Which of the films that contain tin has the wanted ionisation energy

So here's the problem: of 9 films that contain tin, which one has an ionisation energy of 7.636 eV, to within 0.100 eV? We'll compute the ionisation energy one candidate at a time, with PBE in GPAW 26.7.0. Just so it's clear, the relaxation of the structures was done earlier, with LDA.

Earlier calculations give us the band gap for each candidate. They are collected here:

| candidate | crystal structure | film | band gap (eV) |
|---|---|---|---|
| ZnSnP2(110) | I-42d | 7.9 Å | 0.672 |
| ZrSnS4(110) | Imma | 7.6 Å | 0.973 |
| SiSn(100) | Pmma | 16.6 Å, H-capped | 0.634 |
| ZnSnO3(001) | C2/m | 11.6 Å | 1.706 |
| ZnSnSb2(110) | I-42d | 4.4 Å | 0.482 |
| SnPbTe2(11-20) | R-3m | 4.5 Å | 0.790 |
| TiSnO4(100) | I-4m2 | 3.8 Å | 2.974 |
| HfSnO4(100) | Cmmm | 13.4 Å | 1.522 |
| Si3GeSnC3(11-20) | P3m1 | 6.7 Å | 0.375 |

For films that contain tin, the band gap and the ionisation energy have mostly risen together in earlier results: a larger band gap, a higher ionisation energy. That tells us where to look next. We start with HfSnO4(100), and its ionisation energy comes out at 7.501 eV. The result is below the target, so we pick a crystal with a larger band gap, namely ZnSnO3(001) at 1.706 eV, and get 7.705 eV. That is within the tolerance, so this crystal is the one we were looking for, found after two runs.